Among 15 crystals that contain oxygen, I want one whose mean nearest-neighbour distance is 1.997 Å, within 0.020 Å. I run SevenNet-l3i5+D3(BJ) in SevenNet 0.13.0, one candidate after another. The table gives the known mean atomic mass of every candidate.

```
candidate	mean atomic mass (u)
BaGaBH2O3 (P6_3/m)	33.5
ScVPb2O6 (Amm2)	60.6
HfGeO4 (I4_1/a)	52.5
Al2O3 (C2/m)	20.4
LuScI2O2 (P4mm)	84.3
Ba3SrO8 (Immm)	52.3
MgHf2CdO6 (R3)	59.0
BaSrHf2O6 (P4/mmm)	67.8
P2O5 (Fdd2)	20.3
SnO2 (CdI2 type)	50.2
Mg3PbO4 (I4mm)	43.0
ZrHfSi2N4O2 (P1)	41.4
Sr2ZrTiO6 (Amm2)	41.0
Na2La2Ti3O10 (I4/mmm)	36.9
HfSi2GeN4O2 (P1)	39.5
```

Previous results for crystals that contain oxygen link mean atomic mass and mean nearest-neighbour distance. Those with a higher mean atomic mass mostly have a larger mean nearest-neighbour distance, and I choose on that basis.

The first calculation, for SnO2, gives 2.117 Å.

That is above the target. Next is Sr2ZrTiO6, with a lower mean atomic mass of 41.0 u. Result: 2.076 Å.

The last two results, joined by a straight line, point to a mean atomic mass of about 23.3 u. I pick Al2O3, at 20.4 u, and get 1.793 Å.

A linear estimate gives a mean atomic mass of about 35.2 u. Among the remaining candidates, Na2La2Ti3O10 is closest with 36.9 u. It gives 2.007 Å.

This crystal fits, which ends the search.